We want the biaxial strain in the (001) plane at which CdSnSb2 (I-42d) has a volume per atom of 34.559 Å³, to within 0.040 Å³. To find it we run r2SCAN in VASP 6.6.1 at several settings. Only -1.5, -0.75, 0, +0.75 and +1.5 % are available as settings for a run.

The first run, at 0 %, gives 35.003 Å³. The current result is too high. It helps to recall that stretching a crystal usually gives it more volume. Following that, we moved to -1.5 %, with a result of 34.551 Å³. This is within the tolerance, and the search is complete after two runs.